Finding the strain along [100] under uniaxial stress at which Ga3In2As5 (C2) has the desired volume per atom

Calculations with SevenNet-l3i5, run in SevenNet, are used to find the strain along [100] under uniaxial stress that gives Ga3In2As5 (C2) a volume per atom of 25.634 Å³ within 0.020 Å³. Runs can be carried out at the following settings only: -3.6, -2.4, -1.2 and 0 %.

A first run is made at −1.2 %. It gives 25.913 Å³.

As stretching a crystal usually gives it more volume, and the present result is too high, the setting −2.4 % lies on the appropriate side. Its run gives 25.779 Å³.

A straight line through the last two runs reaches the target at about −3.7 %. The nearest setting available is −3.6 %, which gives 25.641 Å³.

This value meets the tolerance, and no further runs are needed.